## Searching crystals of space group Imm2 for a target minimum direct gap

Which of 10 crystals of space group Imm2 reaches a minimum direct gap of 1.99 eV, within 0.06 eV? We answer this with rSCAN in GPAW, calculating one candidate at a time. A prior relaxation with r2SCAN provides the crystal structures for these calculations.

We already know the mean atomic mass of every candidate, as the following table shows.

<table>
<tr><th>candidate</th><th>mean atomic mass (u)</th></tr>
<tr><td>AlIn2AsP2</td><td>65.6</td></tr>
<tr><td>Al2InSbP2</td><td>58.7</td></tr>
<tr><td>Ga5As3P2</td><td>63.5</td></tr>
<tr><td>Al5As3P2</td><td>42.2</td></tr>
<tr><td>Al2GaAsP2</td><td>43.4</td></tr>
<tr><td>Si2GeSnO8</td><td>31.3</td></tr>
<tr><td>CsRbPdBr5F</td><td>82.6</td></tr>
<tr><td>CsRbPdBr5Cl</td><td>84.4</td></tr>
<tr><td>In5As3P2</td><td>86.1</td></tr>
<tr><td>YScInN3</td><td>48.5</td></tr>
</table>

For crystals of space group Imm2, earlier results link a higher mean atomic mass to a smaller minimum direct gap in most cases, and the choice of the next candidate follows this trend.

The first candidate is Al2InSbP2, with a minimum direct gap of 0.56 eV. That is too low, so the next candidate has a lower mean atomic mass: Si2GeSnO8, at 31.3 u. It gives 3.43 eV. A linear estimate through the last two results gives a mean atomic mass of about 45.0 u for the target. Al2GaAsP2, at 43.4 u, comes closest among those left and yields 1.98 eV. This crystal reaches the target of 1.99 eV within the tolerance, and the search stops.